This brief seeks the thickness of a film with (11-20) faces that brings the ionisation energy of AlAs (wurtzite) to 5.536 eV within 0.020 eV, using PBEsol in VASP. No settings other than 4, 8, 12 and 16 Å are available for calculation.

The search starts at 4 Å, which gives 5.753 eV. The first run used a setting at one end of the available range, and its value was too high. Only settings on one side therefore remain, and the next is 8 Å, which gives 5.544 eV. That meets the target of 5.536 eV within the tolerance, and the search stops after two runs.